For NiSi3P4 (I-42m), the biaxial strain in the (001) plane is varied until the minimum direct gap reaches 0.423 eV within 0.008 eV, with each run calculated by PBEsol in SIESTA 5.4.2. At settings other than -1, 0, +1 and +2 %, no runs could be done.

At 0 %, the first calculation gives 0.481 eV. Because the value is too high and one run gives no direction, a second calculation is done at +1 %. The result is 0.442 eV. The direction was right, but the step was too small. A run further on, at +2 %, gives 0.400 eV. The search ended without a match. Between the adjacent settings +1 % and +2 % the result passes 0.423 eV, but neither setting is within the tolerance. The best is +1 %, with 0.442 eV, and a straight line between the two points reaches the target at about +1.5 %.

The complete set of runs, in the order in which they were made, is shown in the table below.

```
strain (%)  minimum direct gap (eV)
0                             0.481
1                             0.442
2                             0.400
```